The formation energy of crystals that contain hafnium and selection of a candidate with the target value

Which of 14 crystals that contain hafnium has a formation energy of -1.045 eV/atom, within 0.100 eV/atom, was determined by calculating the formation energy of the candidates one by one with SevenNet-0 in SevenNet 0.13.0.

Earlier calculations provide the mean nearest-neighbour distance for every candidate. These values are given below.

```
candidate	mean nearest-neighbour distance (Å)
ZrHfSn2O6 (R3m)	2.076
Hf4CN (P2/c)	2.231
Mg2HfTiO6 (I4mm)	1.936
HfSnO4 (P4/mmm)	2.217
Hf3Pt2Si3 (Cmcm)	2.536
Hf3TaW2N6 (P-6)	2.140
Sr4Zr3HfO12 (P4/m)	2.207
BaHfAl2O6 (P4/mmm)	2.008
Hf5Al2C3 (R-3m)	2.415
Hf3GeO8 (C2/m)	1.998
Hf2Ti3MoN6 (Cm)	2.123
HfCd2PbO6 (I4/m)	2.144
HfSi2GeO8 (Pm)	1.848
HfTiO4 (I4_1/a)	1.908
```

The choice of the next candidate was based on earlier results for crystals that contain hafnium, according to which a larger mean nearest-neighbour distance is mostly accompanied by a higher formation energy.

1. A value of -0.795 eV/atom was obtained for the first candidate, Hf5Al2C3.
2. As the value was too high, Hf4CN was taken next because of its smaller mean nearest-neighbour distance of 2.231 Å. A value of -0.988 eV/atom was obtained.

Since this result lies within the tolerance, the search was concluded with this crystal.